**Finding a crystal with a chosen ionisation energy among films that contain magnesium**

This section searches 11 films that contain magnesium for one with an ionisation energy of 5.3 eV. A deviation of 0.1 eV is allowed. Each candidate is calculated separately with PBEsol in the unnamed plane-wave code.

For each candidate, the band gap is already known from earlier work. The table shows these values.

```
candidate         crystal structure    film  band gap (eV)
Mg3ZnO4(11-20)                 R-3m   4.5 Å           0.67
MgSc2GeO6(010)               P2_1/c   8.0 Å           3.02
MgO(110)                  rock salt   4.5 Å           1.32
Mg2ZnSe2S(100)               Cmc2_1   6.2 Å           2.60
MgBe2As2(11-20)               P-3m1   3.8 Å           1.76
Mg2Ge(110)             antifluorite  13.5 Å           0.34
Mg2TeS(11-20)                  P3m1   6.4 Å           2.58
MgHfIn2O6(11-20)              P-3m1   3.5 Å           2.12
MgSiN2(11-20)                  P3m1  10.8 Å           1.66
Mg2ZnCd2S5(100)                Imm2   8.0 Å           2.24
Mg3Cd2O5(010)                  Immm   6.7 Å           1.67
```

We use a trend to guide the search. For films that contain magnesium, earlier results link a larger band gap to a higher ionisation energy in most cases.

First, Mg3ZnO4(11-20) is calculated. The result is 4.3 eV. The result falls short of the target. The next crystal needs a larger band gap. MgSiN2(11-20) fits this with 1.66 eV. Its result is 4.6 eV. The last result is below the target. So I looked for a larger band gap. Mg2ZnCd2S5(100) has a band gap of 2.24 eV and gives 6.1 eV. I drew a straight line through the last two results. It meets the target at a band gap of roughly 1.93 eV. MgBe2As2(11-20) is nearest to this, with 1.76 eV, and gives 5.3 eV. The result lies within the tolerance. This crystal is the answer, found after four runs.